The question here is at which pressure the lattice parameter a of GaInN2 (P3m1) reaches 3.3225 Å, to within 0.0040 Å. We answer it with PBEsol calculations in VASP. We can run calculations at 0, 3, 6 and 9 GPa and at no other settings.

The first run, at 3 GPa, gives 3.3315 Å. As pressure usually shortens the lattice parameters, and the result so far is too high, 6 GPa is tried next. It yields 3.3107 Å. None of the available settings is within the tolerance. The target, 3.3225 Å, falls between the results for 3 GPa and 6 GPa, and these two are neighbours. Of the two, 3 GPa is closer, with 3.3315 Å. Drawing a straight line between the two results gives about 4.3 GPa for the target.